Tuning the density of BN (wurtzite) by biaxial strain in the (10-10) plane

The aim is to find the biaxial strain in the (10-10) plane that brings the density of BN (wurtzite) to 3.56 g/cm³ within 0.01 g/cm³, using PBEsol calculations performed in VASP. The available runs are restricted to the settings -3, -2, -1 and 0 %.

The search starts at −2 %, where the result is 3.63 g/cm³. The last value was too high. Because stretching a crystal usually lowers its density, the search continued at 0 %, where the value is 3.50 g/cm³. Drawing a straight line through the two most recent results gives about −0.9 % for the target. The run at −1 %, the nearest available setting, gives 3.56 g/cm³. This lies within the tolerance, and the search is complete after three runs.